Our target is an estimated Vickers hardness of 5.7 GPa, with a tolerance of 0.1 GPa. The candidates are 11 crystals that contain arsenic. We compute their estimated Vickers hardnesses one by one with PBE in the unnamed plane-wave code. Before starting, we collect the formation energy of each candidate. These results come from earlier calculations and appear in the table below.

| candidate | structure | formation energy (eV/atom) |
|---|---|---|
| GaAs | zinc blende | -0.35 |
| AlGa2As2P | Pm | -0.42 |
| GaInAs2 | Amm2 | -0.28 |
| GaInAsP | I2_12_12_1 | -0.30 |
| Al4GaAs4P | R3m | -0.48 |
| Al3In3Sb2As3P | P31m | -0.27 |
| Ga3SbAs2 | I-4m2 | -0.26 |
| Al5GaSb2As4 | Cm | -0.35 |
| Al4SbAs2P | Cm | -0.41 |
| Al3Ga3Sb2As4 | Cm | -0.31 |
| AlGa2InAs4 | Cm | -0.34 |

For crystals that contain arsenic, earlier results link the formation energy to the estimated Vickers hardness. A higher formation energy mostly comes with a lower estimated Vickers hardness. The search follows this trend. Step 1: calculate Al3In3Sb2As3P. The result is 4.3 GPa. That value is too low. A lower formation energy should help, so we try AlGa2As2P (-0.42 eV/atom). The result is 6.6 GPa. The last result lies above the target. We pick Al3Ga3Sb2As4, since its formation energy of -0.31 eV/atom is higher. Its result is 5.4 GPa. A straight line through the last two results puts the target at a formation energy of about -0.34 eV/atom. Of the remaining crystals, AlGa2InAs4 comes nearest, with -0.34 eV/atom. It gives 5.3 GPa. For AlGa2InAs4, the value went the wrong way. So the formation energy does not fully determine the outcome. The search goes on. We are below the target. We therefore move to a lower formation energy. The candidate Al4SbAs2P has -0.41 eV/atom and gives 5.7 GPa. That is close enough to 5.7 GPa. This crystal is our answer.